Finding the strain along [100] under uniaxial stress that gives Ta3MoSe8 (Imm2) a target density

Task: find the strain along [100] under uniaxial stress at which the density of Ta3MoSe8 (Imm2) reaches 8.12 g/cm³, within 0.01 g/cm³. Each run calculates the density with r2SCAN+D3(BJ) in VASP. Runs are possible only at -1, -0.5, 0, +0.5 and +1 %.

The search starts at 0 % with a result of 8.07 g/cm³. So far the value is too low. Given that stretching a crystal usually lowers its density, −0.5 % is run next and produces 8.09 g/cm³.

Drawing a straight line through the last two runs puts the target at about −1.25 %. The run at −1 %, nearest to it, gives 8.12 g/cm³. That is close enough to 8.12 g/cm³, and no further runs are made.